Our aim was to locate the biaxial strain in the (001) plane at which MnCo3 (P4/mmm) has a volume per atom of 11.72 Å³, allowing a deviation of 0.01 Å³, and we did this through a series of PBE calculations in VASP. Our runs are restricted to -2, -1, 0, +1 and +2 %, which means any answer must come from among these points.

The search opened with a run at 0 %, which gave 11.57 Å³.

The value obtained so far was too low, and since stretching a crystal usually gives it more volume, the search moved to +2 %, which gave 11.72 Å³. That is close enough to the target of 11.72 Å³, and no further runs were needed.